**How to pick, from crystals that contain lanthanum, a crystal with a given maximum zone-centre phonon frequency without LO shift**

Here we search among 8 crystals that contain lanthanum for a crystal with a maximum zone-centre phonon frequency without LO shift of 357.98 cm⁻¹, give or take 20.00 cm⁻¹. Each candidate is calculated separately with AM05 in VASP.

Before we start, it helps to look at what earlier calculations tell us. The following table gives the mean nearest-neighbour distance for each candidate.

```
candidate   structure  mean nearest-neighbour distance (Å)
LaGaO3           R-3c                               2.0607
LaAg2          P6/mmm                               2.9355
LaPd3      Cu3Au type                               2.9327
LaAu2          P6/mmm                               2.9087
La2Be3P4        P-6m2                               2.2878
La3SnO          Pm-3m                               2.7028
LaGa2          P6/mmm                               2.7445
La3ZrO          Pm-3m                               2.7117
```

We can let earlier results guide the search. Among crystals that contain lanthanum, those with a larger mean nearest-neighbour distance have mostly shown a lower maximum zone-centre phonon frequency without LO shift. Our first choice is LaAu2. Its maximum zone-centre phonon frequency without LO shift turns out to be 132.81 cm⁻¹. To bring the value up toward the target, we pick a crystal with a smaller mean nearest-neighbour distance, namely La3ZrO with 2.7117 Å. It yields 318.42 cm⁻¹. Estimate by straight line: mean nearest-neighbour distance ≈ 2.6697 Å. Next La3SnO (2.7028 Å): 360.12 cm⁻¹. This crystal therefore meets the target of 357.98 cm⁻¹ within the tolerance, and the search stops after three runs.